The aim is to find the biaxial strain in the (0001) plane at which Sc2AlGaO6 (P-6m2) has a band gap of 3.15 eV, within 0.01 eV. Method: PBEsol in SIESTA. Calculations can be done at -3.6, -2.4, -1.2 and 0 % and at no other setting.

Starting at -3.6 % gives 3.21 eV. Starting at the extreme setting left a value that is too high. Every remaining setting lies on one side. The next run uses -1.2 % and gives 3.10 eV. By a straight line through the last two points, the target lies at about -2.3 %. -2.4 % is the nearest setting and gives 3.15 eV. The result lies within the tolerance, so no further run is needed.